**The electron affinity of films that contain oxygen: a search for a given value**

Calculations with PBE in CP2K 2026.2 are performed on one candidate at a time to find which of 10 films that contain oxygen has an electron affinity of 4.00 eV, within 0.10 eV. The calculations were carried out on structures that had already been relaxed with PBEsol. The following table lists the candidates together with their band gap, taken from earlier calculations.

```
candidate,crystal structure,film,band gap (eV)
Mg4ZnO5(110),C2/m,11.3 Å,1.715
TaAlO4(010),C2/c,15.0 Å,3.097
ZrHfO4(100),P2_1,5.0 Å,3.390
WO3(100),P4/ncc,7.9 Å,1.668
KLaC2O6(010),C2/m,5.0 Å,3.997
MgZr2O5(001),Cmcm,15.6 Å,3.902
SiGeO4(001),C2,12.7 Å,2.863
NaNbO3(11-20),R3c,8.2 Å,2.840
BaSrSnO4(001),–,"13 Å, Sr at the surface",2.496
Sc2TiSiO7(010),Cm,8.7 Å,3.889
```

Among films that contain oxygen, a larger band gap has been found in earlier results to go mostly with a smaller electron affinity, and the selection was guided accordingly. The search is begun with SiGeO4(001), giving 5.28 eV. This result is too high, so a crystal with a larger band gap is taken next: ZrHfO4(100), with a band gap of 3.390 eV. It gives 3.94 eV. This crystal meets the target within the tolerance and is thus the one being looked for.